For Ta3S2 (Aem2), where does the in-plane stress hit 2.7 GPa, to within 0.3 GPa, as we vary the biaxial strain in the (100) plane? We find out with CHGNet 0.3.0 in the chgnet package. What we have to work with is a fixed set of settings, namely -3, -1.5, +1.5 and +3 %.

Beginning at -3 %, the result is -2.8 GPa.

What we have so far is too low. Physics helps here: more stretching needs more tensile stress. Following that, the next setting is -1.5 %, and it gives -1.4 GPa.

From the last two runs, a straight line suggests about +2.9 %. So +3 % is next, being the nearest we have, and it comes out at 2.8 GPa.

This lands close enough to 2.7 GPa, so we are done after three runs.